Which of these 10 crystals that contain scandium has a volume per atom of 19.9 Å³, within 0.4 Å³? We calculate the volume per atom one candidate at a time, using PBEsol in VASP 6.6.1.

Known mean atomic mass for all candidates:

```
candidate  structure  mean atomic mass (u)
LaScAl4         Pmma                 48.63
ScAl2B3N6       P31m                 17.95
ScGa2InN4       P4mm                 44.41
ScB3N4          Amm2                 16.68
ScNbSi4       I4/mmm                 41.70
Sc6AlInN8       Pmm2                 32.72
YSc4In3N8         Pm                 45.33
YSc4N5          I4/m                 33.88
LuScGaAu       F-43m                121.65
ScPb2AsO6      Fm-3m                 63.03
```

For crystals that contain scandium, earlier results show a trend: those with a higher mean atomic mass mostly have a larger volume per atom. The search uses this. Sc6AlInN8 is calculated first and gives 11.0 Å³. The value falls short. A crystal with a higher mean atomic mass should help. LuScGaAu, at 121.65 u, gives 19.9 Å³. This is the crystal that was looked for. The search ends after two runs.